Target: a Debye temperature of 188.95 K, within 20.00 K, among 10 crystals of space group Pm that contain tin. Candidates are computed in turn with PET-OMat-S in UPET 0.3.1. Already known for all candidates is the mean atomic mass:

\begin{tabular}{lr}
\hline
candidate & mean atomic mass (u) \\
\hline
Si2Ge3SnN8 & 36.06 \\
In3Ni3Sn2 & 94.74 \\
Si4GeSn2C5 & 40.20 \\
Si2GeSn3N8 & 42.64 \\
Co3W3Si2GeSn & 97.58 \\
Ni3Au3Sn2 & 125.55 \\
ScZnAlSnN4 & 39.01 \\
Cd3Pt3SnSb & 145.37 \\
Ge12SnPb3 & 100.74 \\
Sr4Ca4GeSn3 & 78.30 \\
\hline
\end{tabular}

The choice is guided by earlier results for crystals of space group Pm that contain tin: a higher mean atomic mass has mostly come with a lower Debye temperature.

1. The search starts with ScZnAlSnN4, which gives 507.29 K.
2. To come down, the next choice is Ge12SnPb3, whose mean atomic mass of 100.74 u is higher. It gives 230.46 K.
3. The result is too high. Next comes Ni3Au3Sn2, whose mean atomic mass is higher (125.55 u). It gives 179.24 K.

The result meets the target of 188.95 K, which ends the search with this crystal.